# Identification of a crystal with a target effective hole mass among crystals that contain zinc

The aim was to find which of 11 crystals that contain zinc has an effective hole mass of 0.208 mₑ to within 0.010 mₑ. Candidates were calculated one after another with VASP 6.6.1 at the r2SCAN level.

The minimum direct gap of each candidate, as known from earlier calculations, is listed in the following table.

| candidate | minimum direct gap (eV) |
|---|---|
| Zn4TeSeS2 (Cm) | 1.434 |
| Zn2CdHgTe4 (Cm) | 0.815 |
| Mg2ZnHgTe3S (Pmm2) | 1.098 |
| ZnAg2GeS4 (I-42m) | 0.998 |
| Zn5Te2Se3 (Imm2) | 1.342 |
| Zn2Cd3HgTe6 (Cm) | 0.820 |
| ZnPb2S3 (Immm) | 1.481 |
| Zn3SeS2 (R3) | 2.364 |
| ZnCdHg2Te4 (Pmm2) | 0.352 |
| ZnCd2Te2Se (I-4m2) | 1.073 |
| Zn2Hg2SnS5 (Imm2) | 1.500 |

Candidates were selected with the help of earlier results for crystals that contain zinc, which show that a larger minimum direct gap mostly coincides with a larger effective hole mass.

1. For ZnCdHg2Te4, the first candidate, the effective hole mass was calculated as 0.090 mₑ.
2. Since the value fell short of the target, Zn2CdHgTe4, with a larger minimum direct gap of 0.815 eV, was calculated next, yielding 0.168 mₑ.
3. According to a linear estimate, the target corresponded to a minimum direct gap of about 1.052 eV. The next candidate was ZnCd2Te2Se (1.073 eV), which gave 0.218 mₑ.

Agreement within the tolerance was thereby obtained, and the search among the crystals was ended after three runs.